**Which of the crystals of three elements meets the density requirement**

We look for a crystal with a density of 17.537 g/cm³, within 0.300 g/cm³, among 10 crystals of three elements. Candidates are calculated one at a time with PET-OMat-S, using UPET.

Each candidate's mean atomic mass is already available and is shown in the table below.

```json
[
  {"candidate": "In2HgTe4", "structure": "I-42m", "mean atomic mass (u)": 134},
  {"candidate": "HfSn3O8", "structure": "Cm", "mean atomic mass (u)": 55},
  {"candidate": "Si2SnC5", "structure": "Cm", "mean atomic mass (u)": 29},
  {"candidate": "NiPtW2", "structure": "Pmm2", "mean atomic mass (u)": 155},
  {"candidate": "Hf2VN3", "structure": "I4/mmm", "mean atomic mass (u)": 75},
  {"candidate": "BiVO4", "structure": "Pbcn", "mean atomic mass (u)": 54},
  {"candidate": "InCuAg2", "structure": "P3m1", "mean atomic mass (u)": 99},
  {"candidate": "HfTiO4", "structure": "I4_1/amd", "mean atomic mass (u)": 48},
  {"candidate": "Ni3PdSi8", "structure": "Cmmm", "mean atomic mass (u)": 42},
  {"candidate": "CaYMg4", "structure": "P-6m2", "mean atomic mass (u)": 38}
]
```

Earlier results for crystals of three elements show that those with a higher mean atomic mass mostly have a higher density. This guides the choice of candidates.

1. The first candidate is InCuAg2, and its density comes out at 8.949 g/cm³.
2. That is too low. A candidate with a higher mean atomic mass is needed, so NiPtW2 (155 u) comes next and gives 17.669 g/cm³.

This crystal meets the requirement, and the search ends here.